The question for ThSn3 (Cu3Au type) is at which biaxial strain in the (001) plane its minimum optical phonon frequency reaches 60.5 cm⁻¹, within 0.6 cm⁻¹. We answer it with PET-MAD-S 1.6 calculations in UPET. The settings available for runs are -3, -2, -1 and 0 %, and only those.

Our first run is at 0 %. It comes out at 64.6 cm⁻¹. Run one was already at the end of the range, and the value was too high. That leaves one direction to go, so the next run used -2 %. Result: 57.4 cm⁻¹. From the last two runs, a linear estimate lands at about -1.1 %. The closest setting we can use is -1 %. Result: 60.9 cm⁻¹. The search ends here, since this is within the tolerance. Total: three runs.